The target here is a Fermi velocity of 4.15 ×10⁵ m/s for V (bcc), accepted within 0.02 ×10⁵ m/s. Runs at different values of the pressure are calculated with PBE in Quantum ESPRESSO until one meets it. Runs are available only at the following settings: 0, 5, 10 and 20 GPa.

A first run is made at 0 GPa. It gives 3.92 ×10⁵ m/s. The first run used the setting at one end of the available range, and its result was too low. Only settings on one side of it remain, so the next run uses 5 GPa, which gives 4.04 ×10⁵ m/s. From the last two runs, a linear estimate puts the target at about 9.6 GPa. The run is made at 10 GPa, the nearest available setting, and gives 4.14 ×10⁵ m/s. This result is within the tolerance, so the search ends here.